At which pressure does the elastic constant C11 of BeTe (zinc blende) come to 119 GPa, within 1 GPa? We answer this with PBEsol runs in Quantum ESPRESSO 7.5. The only settings we can calculate are 0, 2, 4 and 6 GPa.

Starting point 0 GPa. Result: 102 GPa. At the extreme setting tried first, the value is too low, so only one direction is open. The next run takes 2 GPa and returns 110 GPa. The linear estimate from the last two runs points to 4.2 GPa. We run at 4 GPa, the closest setting we have, and get 119 GPa. The result falls within the tolerance, and the search ends.

Here are the runs from this entry, in the order they ran.

```
pressure (GPa)  C11 (GPa)
0                     102
2                     110
4                     119
```